For ReMo3S8 (P-6m2), we look for the pressure that gives a lattice parameter a of 3.1170 Å, to within 0.0030 Å. Each run is a PBE+D3(BJ) calculation in the unnamed plane-wave code. We can carry out runs at 0, 1.5, 3 and 6 GPa and at no other settings.

The search opens with a run at 0 GPa, which gives 3.1473 Å. So far the value is too high. Physics gives a clear hint here: pressure usually shortens the lattice parameters. Following that hint, we move to 3 GPa and obtain 3.1165 Å. That is close enough to the target of 3.1170 Å, so we stop. Interpolation between the runs places exactly 3.1170 Å at about 2.95 GPa.